### Searching among crystals of the Cu3Au type for a crystal with a given elastic constant C12

I search 11 crystals of the Cu3Au type for an elastic constant C12 of 52.08 GPa, allowing 3.00 GPa. One candidate at a time, I compute the elastic constant C12 with PET-MAD-S 1.6 in UPET 0.3.1.

The table below shows the mean nearest-neighbour distance for every candidate, taken from earlier calculations.

| candidate | mean nearest-neighbour distance (Å) |
|---|---|
| LaBi3 | 3.526 |
| InCu3 | 2.695 |
| Al3Cu | 2.738 |
| LaSn3 | 3.375 |
| NaSn3 | 3.329 |
| Pt3Sn | 2.841 |
| Al3Ir | 2.719 |
| ScPd3 | 2.810 |
| TiAl3 | 2.799 |
| YSn3 | 3.323 |
| NaPb3 | 3.462 |

In earlier results for crystals of the Cu3Au type, the elastic constant C12 is mostly lower when the mean nearest-neighbour distance is larger. This tells me which candidate to try. I start with Al3Ir, whose elastic constant C12 comes out as 101.66 GPa. The value is too high, so the next candidate is YSn3, with a larger mean nearest-neighbour distance of 3.323 Å. It yields 53.81 GPa. This crystal meets the requirement, and the search ends.